The question is which of 13 crystals of space group Cmmm has a volume per atom of 11.56 Å³, within 0.50 Å³. The volume per atom is calculated with PBEsol in VASP 6.6.1, one candidate at a time.

The mean atomic mass of each candidate, known in advance, is listed here.

| candidate | mean atomic mass (u) |
|---|---|
| Nb2V2CN3 | 42.72 |
| Co2NiRh | 69.87 |
| SrLa | 113.27 |
| Hf4Tl2Sn | 177.35 |
| TaNbW4 | 168.20 |
| ScAlN2 | 24.99 |
| LaGaInCo | 95.60 |
| AlInFe4B4 | 40.84 |
| ScZr2InN4 | 49.78 |
| ZrTiS4 | 44.56 |
| HfMnGa2 | 93.22 |
| YbPd4Pt | 132.30 |
| BaCaO4 | 40.23 |

Among crystals of space group Cmmm, a higher mean atomic mass has mostly gone together with a larger volume per atom in earlier results, and we can use that to pick candidates. First up is HfMnGa2, with a volume per atom of 15.44 Å³. That is too high, so the next candidate should have a lower mean atomic mass: Co2NiRh, with 69.87 u. It gives 11.34 Å³. So this crystal is the one, found after two runs.